# Tuning the density of ZrB2 (P6/mmm) by share of Zr replaced by Sc

For ZrB2 (P6/mmm), the share of Zr replaced by Sc is varied until the density is 3.8 g/cm³ within 0.1 g/cm³. All runs use LDA in Quantum ESPRESSO. No settings other than 0, 33.3, 66.7 and 100 % are available for runs.

A first run at 33.3 % yields 5.5 g/cm³. Too high. With one run the direction is unknown, so a second run is made at 66.7 %: 4.7 g/cm³.

The step moved toward the target but fell short. At 100 % the result is 3.8 g/cm³. This is within the tolerance. The search is complete after three runs.